Finding the pressure at which AuO2F6 (P-1) reaches a chosen volume per atom

This part asks at which pressure the volume per atom of AuO2F6 (P-1) comes to 12.6 Å³, with a tolerance of 0.1 Å³. To answer this, calculations were run with rev-vdW-DF2 in VASP 6.6.1. Calculations can only be carried out at the following settings: 0, 1.5, 3 and 4.5 GPa.

A first run is made at 0 GPa, and it gives 13.0 Å³. At this stage the value is too high. Since pressure lowers the volume per atom, the search moved to 1.5 GPa, and the calculation there gave 12.3 Å³. The search ends without a match. The results for 0 GPa and 1.5 GPa bracket the target of 12.6 Å³, but both are outside the tolerance, and there is no setting between them. The nearest result is 12.3 Å³, from 1.5 GPa. Drawing a straight line between the two results gives an estimate of about 0.9 GPa for the target.